**Adjusting the biaxial strain in the (110) plane to reach a target minimum direct gap in LaYSc2O6 (I-42m)**

Using LDA in VASP 6.6.1, I searched for the biaxial strain in the (110) plane at which the minimum direct gap of LaYSc2O6 (I-42m) equals 3.097 eV, within a tolerance of 0.020 eV. All structures had first been relaxed with PBEsol, and the calculations were made on those. Please keep in mind that the runs are restricted to 0, +0.5, +1 and +1.5 %.

The first run, at 0 %, gave 3.216 eV. With the extreme setting of the first run giving too high a result, every remaining candidate lay on a single side of it. Of these, +1 % was tried next, and the calculation returned 3.067 eV. The results at 0 % and +1 % bracket the target. The next run, at +0.5 % between them, gave 3.143 eV. The search ends without a suitable setting. Between the neighbouring settings +0.5 % and +1 %, the results enclose 3.097 eV, yet both fall outside the tolerance. The nearest is +1 %, at 3.067 eV, and linear interpolation places the target at roughly +0.80 %.